# Selection of a crystal with a given elastic constant C13 from crystals that contain aluminium

Sought is a crystal among 9 crystals that contain aluminium whose elastic constant C13 is 72.07 GPa (within 2.00 GPa). Candidates are calculated one after the other with PET-OMAD-S, using UPET 0.3.1. Values of formation energy, known for each candidate from previous calculations, are summarised in the following table.

| candidate | formation energy (eV/atom) |
|---|---|
| Al2CdS4 (I-4) | -0.973 |
| Ti2TaAl5 (P4/mmm) | -0.341 |
| ScAlP2 (R-3m) | -0.898 |
| Al2InSb2As (P3m1) | -0.134 |
| YScAl2Ga4N8 (I-4m2) | -0.978 |
| Al2InSbP2 (P3m1) | -0.258 |
| AlIn2SbAs2 (I-4m2) | -0.196 |
| TaAl7Rh3W (P312) | -0.382 |
| Al5As2P3 (I-4m2) | -0.509 |

Earlier results for crystals that contain aluminium show that those with a higher formation energy mostly have a lower elastic constant C13. This was used to guide the choice of candidates.

A first calculation for Al5As2P3 yields 58.83 GPa.

Since the value is too low, a lower formation energy is looked for. ScAlP2 (-0.898 eV/atom) is chosen and gives 70.72 GPa.

With 70.72 GPa, ScAlP2 lies within the tolerance, and the search ends after two runs.